**Picking one of the crystals that contain cadmium by its mean nearest-neighbour distance**

Out of 12 crystals that contain cadmium, we wanted the one whose mean nearest-neighbour distance is 2.55 Å, give or take 0.03 Å. Each candidate was calculated in turn with PBE, using VASP 6.6.1. What we did know from the start is the mean atomic mass of each crystal:

```
candidate	structure	mean atomic mass (u)
Cd2SeS	Ima2	84.0
CdHg2	P6/mmm	171.2
CdPtSe2	P-3m1	116.4
Zn2Cd2Se3S	Fmm2	78.1
GaInCdO4	Imma	51.6
Zn2CdSnTe2Se2	Cmm2	96.9
InCdAgSb2	Cmc2_1	115.7
MgZn2CdSe4	P-42m	72.9
Mg2Zn2Cd2Se5S	P3m1	69.3
ZnCdC2O6	R-3	29.8
Zn3Cd2Te3Se2	R3m	96.2
Cd2Ni3Sn2	C2/m	91.2
```

Earlier results for crystals that contain cadmium show that those with a higher mean atomic mass mostly have a larger mean nearest-neighbour distance. That gives a sensible way to choose which candidate to try.

The first candidate is ZnCdC2O6, and its mean nearest-neighbour distance comes out at 1.49 Å. The value is too low. Going to a higher mean atomic mass leads to CdPtSe2 at 116.4 u, which gives 2.81 Å. Drawing a straight line through the last two points, the target should lie near a mean atomic mass of 99.3 u. The closest remaining candidate is Zn2CdSnTe2Se2 at 96.9 u, which gives 2.65 Å. A linear estimate from the last two runs gives a mean atomic mass of roughly 84.7 u. The nearest crystal still available is Cd2SeS (84.0 u), with a result of 2.60 Å. A straight line through the last two results puts the target at a mean atomic mass of about 71.1 u. Of the crystals left, Mg2Zn2Cd2Se5S comes nearest (69.3 u), and it gives 2.54 Å. This crystal is the answer, since its result is within the tolerance of the target.